Which of these 12 crystals of space group C2/m that contain silicon has a formation energy of -0.5032 eV/atom, within 0.0400 eV/atom? We calculate the formation energy for one candidate at a time, using PBEsol in GPAW.

Earlier calculations give us the volume per atom of every candidate, listed here:

```
candidate   volume per atom (Å³)
NbMnSi2Pb2                 18.97
Si3Ge2                     21.17
W3Si4Ge2                   13.92
Si3Pb2                     26.67
WMoSi4                     13.36
SrHfRu4Si4                 16.21
Si7Sn                      21.62
Ti2W3Si4                   14.32
SiGeC                      14.31
VW3Si8                     13.23
Lu2Si2O7                   12.61
Si3Sn2                     25.07
```

Earlier results tell us something useful about crystals of space group C2/m that contain silicon: when the volume per atom is larger, the formation energy is mostly higher as well. This guides which candidate we pick.

First we calculate Si3Ge2 and get a formation energy of 0.0139 eV/atom.

Since the result is too high, the next candidate should have a smaller volume per atom. We take NbMnSi2Pb2 (18.97 Å³) and get 0.2402 eV/atom.

The result for NbMnSi2Pb2 moved away from the target, against the rule of thumb. So the volume per atom does not decide everything here, and we carry on with the search. We are above the target, which points to a smaller volume per atom. The next candidate is Ti2W3Si4, with a volume per atom of 14.32 Å³, and it gives -0.2772 eV/atom.

We are above the target, which points to a smaller volume per atom. The next candidate is WMoSi4, with a volume per atom of 13.36 Å³, and it gives -0.5186 eV/atom.

We have found our crystal, so the search is finished.